**Selecting from crystals of three elements by volume per atom**

The aim is to find, among 11 crystals of three elements, one with a volume per atom of 11.89 Å³ (tolerance 0.90 Å³). Candidates are calculated one by one using PET-MAD-S 1.6+D3(BJ) in UPET. For reference, the mean atomic mass of every candidate is given below.

```json
[
  {"candidate": "Ga2CdS4", "structure": "I-4", "mean atomic mass (u)": 54},
  {"candidate": "Sc5InN6", "structure": "C2/m", "mean atomic mass (u)": 35},
  {"candidate": "BaCa2F6", "structure": "Immm", "mean atomic mass (u)": 37},
  {"candidate": "Ga3As2P", "structure": "P6_3mc", "mean atomic mass (u)": 65},
  {"candidate": "CdPbSe2", "structure": "P3m1", "mean atomic mass (u)": 119},
  {"candidate": "AlBAs2", "structure": "R3m", "mean atomic mass (u)": 47},
  {"candidate": "Al2InBi3", "structure": "I-4m2", "mean atomic mass (u)": 133},
  {"candidate": "CuAg3Br4", "structure": "P-43m", "mean atomic mass (u)": 88},
  {"candidate": "Ge2SiN4", "structure": "P2_1/m", "mean atomic mass (u)": 33},
  {"candidate": "Bi3SbTe6", "structure": "Cm", "mean atomic mass (u)": 151},
  {"candidate": "MoTeSe", "structure": "P-3m1", "mean atomic mass (u)": 101}
]
```

Earlier work on crystals of three elements suggests that their mean atomic masses and volumes per atom mostly rise together, a higher mean atomic mass going with a larger volume per atom. That guided the selection here.

The search begins with CdPbSe2, whose volume per atom comes out at 33.28 Å³. To bring the value down, a candidate with a lower mean atomic mass is needed. Ge2SiN4, whose mean atomic mass is 33 u, gives 11.54 Å³. The result lies within the tolerance, which makes this the crystal being looked for.